### Selecting a crystal with a set transverse speed of sound from crystals of space group Cmmm that contain oxygen

Goal: a transverse speed of sound of 4.44 km/s, within 0.07 km/s, among 14 crystals of space group Cmmm that contain oxygen. One candidate per run, calculated with rigid-ion Morse in LAMMPS 22 Jul 2025.

The mean nearest-neighbour distance of every candidate is known from earlier calculations and is listed below.

<table>
<tr><th>candidate</th><th>mean nearest-neighbour distance (Å)</th></tr>
<tr><td>TiGeO4</td><td>1.907</td></tr>
<tr><td>ZrGe3O8</td><td>1.906</td></tr>
<tr><td>GeSnO4</td><td>1.914</td></tr>
<tr><td>Mg3ZnO4</td><td>2.106</td></tr>
<tr><td>Ba2CaSn3O9</td><td>2.205</td></tr>
<tr><td>Zr3GeO8</td><td>1.987</td></tr>
<tr><td>TiSnO4</td><td>1.971</td></tr>
<tr><td>SiGeSn2O8</td><td>1.872</td></tr>
<tr><td>BaCa2Ti3O9</td><td>2.094</td></tr>
<tr><td>Ba4SrZr5O15</td><td>2.264</td></tr>
<tr><td>SnSiO4</td><td>1.842</td></tr>
<tr><td>TiSiO4</td><td>1.841</td></tr>
<tr><td>Ba2SrSn3O9</td><td>2.219</td></tr>
<tr><td>Sr3ZrTi2O9</td><td>2.122</td></tr>
</table>

In earlier results on crystals of space group Cmmm that contain oxygen, mean nearest-neighbour distances and transverse speeds of sound mostly move in opposite directions, a larger mean nearest-neighbour distance going with a lower transverse speed of sound. The search relies on this. Zr3GeO8 comes first and gives 4.79 km/s. The result lies above the target, so the search moves to a larger mean nearest-neighbour distance. BaCa2Ti3O9, at 2.094 Å, gives 4.47 km/s. This crystal is the match, found after two runs.